Screening films with (010) faces by electron affinity

Which of 13 films with (010) faces has an electron affinity of 4.39 eV, within 0.06 eV? The electron affinity is calculated with AM05 in SIESTA, one candidate at a time. The structures used here had been relaxed beforehand with a different method, PBEsol.

The table below shows each candidate's band gap, as found in earlier calculations.

| candidate | crystal structure | film | band gap (eV) |
|---|---|---|---|
| TiPdSi2(010) | Pmc2_1 | 4.8 Å | 0.187 |
| MgSnO2(010) | P2_1/m | 3.5 Å | 1.725 |
| TaNbO5(010) | Cm | 7.7 Å | 2.287 |
| SiSn(010) | Cm | 6.3 Å, H-capped | 1.314 |
| HfSnS4(010) | Pc | 18.9 Å | 0.477 |
| TaAlO4(010) | Pbcn | 16.9 Å | 3.141 |
| SiGe(010) | C2/c | 11.8 Å, H-capped | 0.991 |
| SnPb2TeSe2(010) | Imm2 | 12.4 Å | 0.755 |
| In3SbP2(010) | Imm2 | 12.9 Å | 0.621 |
| BaAg2SnSe4(010) | I222 | 11.1 Å | 1.026 |
| GaInS3(010) | Cc | 10.0 Å | 0.606 |
| AlGaIn3P5(010) | Cm | 6.0 Å | 0.560 |
| Ge2PNO(010) | Cc | 12.4 Å | 1.360 |

Previous results for films with (010) faces point to a simple pattern. Where the band gap is larger, the electron affinity is mostly smaller, and the search follows that.

Candidate one is SnPb2TeSe2(010), and it gives 3.47 eV. Below target. Next is TiPdSi2(010), chosen for its smaller band gap (0.187 eV), and it gives 4.37 eV. That matches 4.39 eV closely enough, so this crystal is the one.